The share of S replaced by Te that gives Cd2SeS (P3m1) a chosen volume per atom

This search looks for the share of S replaced by Te that brings the volume per atom of Cd2SeS (P3m1) to 30.789 Å³. A deviation of up to 0.200 Å³ is accepted. All runs use Stillinger-Weber in LAMMPS. Only the settings 0, 25, 50, 75 and 100 % were available for the runs.

Run one is at 75 %, with a result of 29.537 Å³. The result is below the target. With only one point, the direction is unknown. A run at 100 % gives 30.739 Å³. This value meets the target of 30.789 Å³ within the tolerance. The search is complete.